A worked search: net spin moment per atom across crystals that contain tin

This example shows how to search 12 crystals that contain tin for a net spin moment per atom of 1.44 μB, to within 0.04 μB, by calculating the net spin moment per atom of one candidate at a time with PBE in CP2K. From earlier calculations we already know the density of states near the Fermi level of each candidate:

| candidate | structure | DOS within 0.2 eV of the Fermi level (states/eV per atom) |
|---|---|---|
| MnAlCoSn | F-43m | 0.5 |
| In2CoSn | P3m1 | 0.7 |
| FeCu2SnS4 | I-42m | 0.3 |
| Mn6AlSn | P-6m2 | 1.0 |
| Ba2VSnO6 | P4/mmm | 0.3 |
| TiSn | P-3m1 | 0.9 |
| FeRu2Sn | Heusler | 0.6 |
| FeCo2SnC | P4/mmm | 0.5 |
| FeSn2 | P4/mmm | 0.4 |
| MnNi2Sn | Heusler | 0.6 |
| MnFe5Ge2Sn2 | Cm | 0.6 |
| VSi4SnC4 | P3m1 | 0.3 |

A helpful pattern from earlier results on crystals that contain tin is that a higher density of states near the Fermi level usually comes with a larger net spin moment per atom. We follow it when choosing.

The first candidate is TiSn. Its net spin moment per atom comes out as 0.56 μB.

The result is below the target, so the next candidate should have a higher density of states near the Fermi level. We choose Mn6AlSn, with 1.0 states/eV per atom, and get 1.46 μB.

That falls within the tolerance, so the search among the crystals is complete.